Among 12 crystals that contain gallium, the one with a band gap of 1.04 eV, within 0.06 eV, is sought. Candidates are calculated one after another with WC, using Elk 10.4.9. The structures used here had been relaxed previously with a separate method, PBEsol.

The mean atomic mass of each candidate is already known and is listed below.

```
candidate	mean atomic mass (u)
LuGa3 (Cu3Au type)	96.0
GaRu (CsCl type)	85.4
GaCuSn (I4mm)	84.0
Al2GaSb3 (P3m1)	81.5
Al2GaInP4 (P3m1)	45.3
GaInAs2 (P-4m2)	83.6
GaInN2 (P-4m2)	53.1
AlGa3P4 (P-43m)	45.0
Al2GaAs3 (P3m1)	58.1
GaPb (NiAs type)	138.5
Ga2AsP (P3m1)	61.3
Al2GaP3 (P3m1)	36.1
```

The choice was guided by a trend found in earlier results for crystals that contain gallium: where the mean atomic mass is higher, the band gap is mostly smaller.

For the first candidate, LuGa3, the band gap comes out as 0.00 eV. This result is too low, so a crystal with a lower mean atomic mass is taken next: AlGa3P4, with 45.0 u. It gives 1.47 eV. A straight line through the last two results puts the target at a mean atomic mass of about 59.9 u. Of the remaining candidates, Ga2AsP comes nearest, with 61.3 u, and gives 0.80 eV. The straight line through the two latest results indicates a mean atomic mass of about 55.5 u. Among those left, GaInN2, at 53.1 u, is nearest. It yields 0.28 eV. For GaInN2, the value departs from the target against the expected trend. This shows that other factors besides the mean atomic mass play a part. The search continues. Since the result is too low, Al2GaInP4 is chosen next for its lower mean atomic mass of 45.3 u. Its calculated value is 1.05 eV. Its value lies within the tolerance, and it is thus the crystal sought.